For AlN (wurtzite), the pressure giving a band gap of 4.42 eV (within 0.01 eV) is determined by PBEsol calculations in Quantum ESPRESSO 7.5. Results can be obtained for 0, 2, 4 and 8 GPa, but not for intermediate or other settings.

We start at 0 GPa and obtain 4.11 eV.

With the value of the first run too low at the extreme setting, the search can proceed in one direction only. It continues with 4 GPa, giving 4.27 eV.

By linear estimate from the last two runs, the target lies at about 7.8 GPa. The run at 8 GPa, the nearest setting available, gives 4.41 eV.

This is within tolerance of the target, 4.42 eV, and the search ends after three runs.